At what number of layers does the minimum direct gap of GeS2 (P4_2/nmc) come to 1.318 eV, within a tolerance of 0.020 eV? Calculations with PBEsol+D3 in GPAW 26.7.0 are used to find out. The geometries are taken from an earlier relaxation carried out with PBE+D3(BJ). For this question the available runs cover 1, 2, 3 and 4 layers only.

At 1 layer, the starting point, the calculation yields 1.615 eV. Too high at the extreme setting, so the next run moves inward. At 2 layers the result is 1.462 eV. Still short of the target after a step in the right direction, the next run goes on to 3 layers and gives 1.383 eV. The direction is right but the distance too short. At 4 layers, further along, the value comes out at 1.313 eV. This result lies within the tolerance, and the search ends.